Pressure required for a target band gap in BN (R3m)

This entry documents a search for the pressure at which BN (R3m) attains a band gap of 5.296 eV (tolerance 0.010 eV), using HSE06 in Quantum ESPRESSO. Before the present calculations, each structure was relaxed with r2SCAN+rVV10. Calculations are available only at the following settings: 0, 1.5, 3 and 4.5 GPa.

The run at 0 GPa, the first of the series, gives 5.379 eV. The search began at the end of the range of settings. That result exceeded the target, which leaves settings in only one direction. Accordingly, 3 GPa followed, with a result of 5.226 eV. From the last two points, a linear estimate puts the target at roughly 1.6 GPa. The nearest setting is 1.5 GPa, where the result is 5.293 eV. The result is close enough to 5.296 eV, so no further runs are needed. The search took three runs.